It is asked which of 9 crystals of space group I-4m2 that contain phosphorus has a basal-plane lattice thermal conductivity at 300 K of 45.30 W/(m K), within 0.90 W/(m K). The basal-plane lattice thermal conductivity at 300 K is calculated with PET-OMAD-S in UPET for one candidate at a time.

The candidates are listed below together with their mean atomic mass, which is already known.

| candidate | mean atomic mass (u) |
|---|---|
| Al2BP3 | 26.28 |
| Al2GaAs2P | 50.75 |
| AlGa4P5 | 46.07 |
| AlGa2AsP2 | 50.55 |
| Al2InSbP2 | 58.75 |
| AlIn2P3 | 58.26 |
| Al2InAsP2 | 50.94 |
| AlGa2SbP2 | 58.36 |
| Ga2InP3 | 57.86 |

In earlier results for crystals of space group I-4m2 that contain phosphorus, the basal-plane lattice thermal conductivity at 300 K mostly falls as the mean atomic mass rises, a higher mean atomic mass going with a lower basal-plane lattice thermal conductivity at 300 K. This trend guides the selection.

The search begins with Al2InAsP2, and its basal-plane lattice thermal conductivity at 300 K is found to be 27.14 W/(m K).

To raise the result, a crystal with a lower mean atomic mass is required, and Al2BP3, with 26.28 u, is selected. It gives 53.58 W/(m K).

The value is too high. The next candidate is therefore AlGa4P5, whose mean atomic mass is higher, at 46.07 u, and for which 48.52 W/(m K) is obtained.

To lower the result, a crystal with a higher mean atomic mass is required, and AlGa2AsP2, with 50.55 u, is selected. It gives 27.89 W/(m K).

It is expected, on the evidence of the completed runs and of the search rule, that the wanted crystal has a mean atomic mass between 46.07 u and 50.55 u. No untried candidate is found in this interval, so the search ends here. Of the crystals computed, AlGa4P5 came closest, with 48.52 W/(m K).